PBE calculations in VASP 6.6.1 are run on 10 crystals of space group Imm2, one at a time, until one shows a mean nearest-neighbour distance of 2.2807 Å within 0.0300 Å. The mean atomic mass of each candidate is already known:

```
candidate    mean atomic mass (u)
CoNi2Si4Ge2                 48.21
Ga3SbAsP                    72.80
MgZn2TeS2                   57.80
ZrTi2TaVN5                  48.89
HfTi2SnO8                   43.41
GeSn8C                     103.43
ZrHfNb3CN4                  61.65
HfTi3O8                     37.51
Al2InSb3                    89.01
TaCrN2                      65.24
```

The choice follows a trend from earlier results for crystals of space group Imm2: where the mean atomic mass is higher, the mean nearest-neighbour distance is mostly larger as well.

The search starts with Ga3SbAsP, which yields 2.4928 Å. To bring the value down, the next choice has a lower mean atomic mass: MgZn2TeS2, with 57.80 u, giving 2.4530 Å. Since the value exceeds the target, we pick CoNi2Si4Ge2, with a lower mean atomic mass of 48.21 u. Its result is 2.3537 Å. A straight line through the two latest results reaches the target at a mean atomic mass near 41.16 u. HfTi2SnO8 has the closest mean atomic mass of the remaining crystals, 43.41 u, and yields 1.9834 Å. The search ends without a match. Based on the results so far and the rule guiding the search, the wanted crystal should have a mean atomic mass between 43.41 u and 48.21 u, but none of the untried candidates falls in that range. The closest result was that of CoNi2Si4Ge2, at 2.3537 Å.